Calculations with PBE in VASP are made for one candidate at a time, to find which of 9 films with (0001) faces has an ionisation energy of 4.669 eV within 0.200 eV.

Values of the band gap, obtained in earlier calculations, are given for each candidate in the following table.

<table>
<tr><th>candidate</th><th>crystal structure</th><th>film</th><th>band gap (eV)</th></tr>
<tr><td>Rb3Bi(0001)</td><td>P6_3/mmc</td><td>5.8 Å</td><td>0.15</td></tr>
<tr><td>La2O3(0001)</td><td>P-3m1</td><td>12.4 Å</td><td>4.04</td></tr>
<tr><td>Cu6Ag2SeO3(0001)</td><td>–</td><td>12 Å, Se at the surface</td><td>0.93</td></tr>
<tr><td>Al2O3(0001)</td><td>R-3c</td><td>10.9 Å</td><td>4.67</td></tr>
<tr><td>Sn3N4(0001)</td><td>P6_3/m</td><td>6.9 Å</td><td>0.26</td></tr>
<tr><td>ZnSnO3(0001)</td><td>R-3</td><td>4.8 Å</td><td>2.37</td></tr>
<tr><td>Al5In2N7(0001)</td><td>–</td><td>15 Å, In at the surface</td><td>0.35</td></tr>
<tr><td>Rh2S3(0001)</td><td>–</td><td>8 Å, Rh at the surface</td><td>0.21</td></tr>
<tr><td>Na3P(0001)</td><td>P6_3/mmc</td><td>17.7 Å</td><td>0.45</td></tr>
</table>

Earlier results for films with (0001) faces indicate that a larger band gap mostly comes with a higher ionisation energy, and the candidates are chosen with this in mind. An ionisation energy of 2.607 eV is obtained for the first candidate, Al5In2N7(0001). The value lies below the target. The next candidate, ZnSnO3(0001), has a larger band gap (2.37 eV) and yields 6.689 eV. A band gap of about 1.37 eV is estimated for the target by a straight line through the last two points. Cu6Ag2SeO3(0001), with 0.93 eV, comes nearest and yields 4.974 eV. The last two results, joined by a straight line, suggest a band gap of about 0.67 eV. Among those left, Na3P(0001) (0.45 eV) is closest, and it gives 2.669 eV. From the results so far and the rule that guided the search, the wanted crystal is expected to have a band gap between 0.45 eV and 0.93 eV. No untried candidate falls in this range, so the search is ended here. The closest result was obtained for Cu6Ag2SeO3(0001), with 4.974 eV.